**Determination of the biaxial strain in the (100) plane at which TiTaNb2C4 (P2/m) attains a target volume per atom**

The biaxial strain in the (100) plane at which the volume per atom of TiTaNb2C4 (P2/m) reaches 10.94 Å³, within 0.02 Å³, was sought by calculations at the PET-OMat-S level with UPET. Only the settings -1.2, 0, +1.2 and +2.4 % can be used for the runs.

The starting point was +1.2 %, for which 11.25 Å³ was found.

So far the result is too high. It is known that stretching a crystal usually gives it more volume. Accordingly, 0 % is chosen as the next setting, and 11.09 Å³ is obtained.

A straight line through the last two runs reaches the target at about -1.1 %. The nearest available setting, -1.2 %, was used next and gave 10.93 Å³.

The target of 10.94 Å³ is thus met within the tolerance, and the search is ended after three runs.